Here the target is a mean nearest-neighbour distance of 2.464 Å for Al2GaAs3 (P3m1), within 0.002 Å, and the quantity we vary is the biaxial strain in the (11-20) plane. Calculations are done with PET-OMAD-S in UPET 0.3.1. Keep in mind that calculations are available only at -2, -1, 0, +1 and +2 %, so the answer has to be one of these settings.

The first run, at 0 %, gives 2.456 Å.

So far the result is too low. Recall that stretching a crystal usually moves its atoms apart. Following that, we try +1 % next and obtain 2.463 Å.

That is close enough to the target of 2.464 Å, and the search ends after two runs.